Step by step: choosing the thickness of a film with (11-20) faces for a wanted electron affinity in HgSnCO (R3m)

Suppose we need the electron affinity of HgSnCO (R3m) to be 4.727 eV, to within 0.040 eV. At which thickness of a film with (11-20) faces does that happen? Calculations with r2SCANh in the unnamed code can tell us. Before these calculations, the crystal structures had been relaxed with PBE. In this tutorial, the only settings we can run are 3.6, 7.2, 10.9 and 14.5 Å.

Starting at 14.5 Å, the result is 4.920 eV. Because we started at an extreme setting and the result was too high, there is only one direction left to go. Next comes 7.2 Å, which gives 4.414 eV. Between 7.2 Å and 14.5 Å the result crosses the target. A run at 10.9 Å, inside that range, gives 4.719 eV. This result is close enough to the target of 4.727 eV, and the search stops here after three runs.